### Picking a crystal by density from crystals of space group R3m that contain sulfur

I look among 13 crystals of space group R3m that contain sulfur for one with a density of 5.0 g/cm³, to within 0.1 g/cm³. Each candidate is calculated in turn with PET-OMat-S in UPET 0.3.1. The mean atomic mass of each candidate, known before the search:

```
candidate   mean atomic mass (u)
Na3SbSeS3                  45.74
Zn7Se3S4                   58.77
ZnS                        48.72
CoPdSO                     53.35
ZnBe3SeS3                  33.45
Sn4Te3S5                   84.83
Cd5Hg2TeS6                 91.66
CrCdS2                     57.13
ZnCd3Se2S2                 78.08
CuBS2                      34.62
ZnSiCS                     34.38
SnPb4TeS4                 120.33
MgCdTeS                    74.09
```

My choice follows earlier results for crystals of space group R3m that contain sulfur, in which a higher mean atomic mass mostly came with a higher density.

1. For Na3SbSeS3, the first candidate, the density is 3.1 g/cm³.
2. Too low. I switch to a higher mean atomic mass, choosing Cd5Hg2TeS6 at 91.66 u: 5.5 g/cm³.
3. A straight line through the last two results puts the target at a mean atomic mass of about 82.09 u. Of the candidates left, Sn4Te3S5 is nearest (84.83 u), and it gives 5.0 g/cm³.

This is the crystal sought. Search finished after three runs.